### Determination of the strain along [0001] under uniaxial stress at which GaP (wurtzite) attains a target mean nearest-neighbour distance

The strain along [0001] under uniaxial stress at which the mean nearest-neighbour distance of GaP (wurtzite) reaches 2.3696 Å, within 0.0008 Å, was sought by calculations at the r2SCAN level with GPAW 26.7.0. The accessible settings are restricted to -2.4, -1.6, -0.8 and 0 %, and no runs are possible at any other value.

A first calculation was made at -2.4 %, yielding 2.3485 Å. A value that is too low has been obtained up to this point. Since stretching a crystal usually moves its atoms apart, the setting -0.8 % is selected next, and the result is 2.3678 Å.

The target was approached but not reached. The setting was therefore advanced to 0 %, which gave 2.3697 Å. The tolerance is met, and the search is concluded with three runs in total. An exact value of 2.3696 Å would, by interpolation between the runs, correspond to about -0.042 %.